The task is to find, among 9 crystals of space group R3m, a crystal with a minimum direct gap of 2.101 eV to within 0.060 eV. Each candidate is calculated in turn with WC in SIESTA.

Values of the mean nearest-neighbour distance from earlier calculations are available for all candidates and appear in the table that follows.

| candidate | mean nearest-neighbour distance (Å) |
|---|---|
| GeTe | 2.864 |
| AlGa6As3P4 | 2.395 |
| Ge4SnTe4S | 2.843 |
| Li2ZnCdP2 | 2.502 |
| ZnAlPSe | 2.379 |
| Mg3Hg2SeS4 | 2.514 |
| ScInN2 | 2.109 |
| MgCdS2 | 2.485 |
| MgZnTe2 | 2.681 |

Earlier results for crystals of space group R3m show that those with a larger mean nearest-neighbour distance mostly have a smaller minimum direct gap, and this guided the choice of candidates. Starting with Ge4SnTe4S, the calculated minimum direct gap is 0.500 eV. Since the result lies below the target, we turn to a crystal with a smaller mean nearest-neighbour distance, namely ZnAlPSe (2.379 Å), which yields 2.123 eV. Since this result lies within the tolerance, the crystal is the one sought, and no further candidates were needed.